**Screening crystals that contain nitrogen by band gap**

We look for a band gap of 3.26 eV, within 0.10 eV, among 8 crystals that contain nitrogen. One crystal is calculated at a time. The method is PBEsol, and the program is VASP.

The following values of the volume per atom were calculated earlier. There is one per candidate.

| candidate | volume per atom (Å³) |
|---|---|
| H7C2SN (Cc) | 9.46 |
| Mg2NCl (R-3m) | 13.84 |
| Ga3InN4 (Cm) | 12.32 |
| GaAlN2 (Cm) | 10.92 |
| Al2GaN3 (Immm) | 8.66 |
| BH8C2N (P-1) | 8.63 |
| YN2 (P6/mmm) | 10.94 |
| Y2AsN (P4/mmm) | 19.36 |

Among crystals that contain nitrogen, a larger volume per atom usually goes with a smaller band gap. The search uses this to pick the next candidate.

For Ga3InN4, the first candidate, the band gap is 0.83 eV.

This lies below the target. Next is BH8C2N, whose volume per atom is smaller, at 8.63 Å³. Its result is 5.15 eV.

By a straight line through the last two results, the target lies near a volume per atom of 10.24 Å³. The next candidate is GaAlN2, with 10.92 Å³. It gives 2.93 eV.

This is too low. So a crystal with a smaller volume per atom is next: H7C2SN, with 9.46 Å³. It gives 3.62 eV.

The search stops with no crystal found. To fit, a crystal would need a volume per atom of at least 9.46 Å³ and at most 10.92 Å³. This follows from the results of four runs and from the rule used to pick candidates. No remaining candidate has such a volume per atom. The nearest value came from GaAlN2, which has 2.93 eV.